## Finding the pressure that gives PdTe2 (CdI2 type) the wanted lattice parameter a

We want the pressure at which PdTe2 (CdI2 type) has a lattice parameter a of 4.082 Å, give or take 0.003 Å. I used PBE in ABINIT 10.8.3 to find it. The settings available to me are 0, 0.5, 1 and 2 GPa, and nothing in between.

The first run, at 0 GPa, gives 4.105 Å. Right now the value is too high. Since pressure usually shortens the lattice parameters, I moved to 0.5 GPa. The value there is 4.098 Å.

A linear estimate through the last two runs points to about 1.64 GPa. 2 GPa is the nearest setting available, and it gives 4.075 Å. Since the target falls between 0.5 GPa and 2 GPa, I tried 1 GPa. That gives 4.090 Å. So there is no setting that works. 4.082 Å lies between what 1 GPa and 2 GPa give, and they are adjacent. Both results are outside the tolerance. Of the two, 2 GPa is closer at 4.075 Å. A straight-line estimate gives about 1.53 GPa for the target.